Question: at which strain along [001] under uniaxial stress does the mean nearest-neighbour distance of AlSb (zinc blende) reach 2.6684 Å, within 0.0008 Å? Answered by calculations with SCAN in VASP. The calculations can be done at -1.5, 0, +1.5 and +3 % and at no other settings.

At 0 % the first run gives 2.6729 Å.

So far the value is too high. The next run uses -1.5 %, chosen because stretching a crystal usually moves its atoms apart. It gives 2.6687 Å.

That meets the target 2.6684 Å within tolerance. Search stopped after two runs.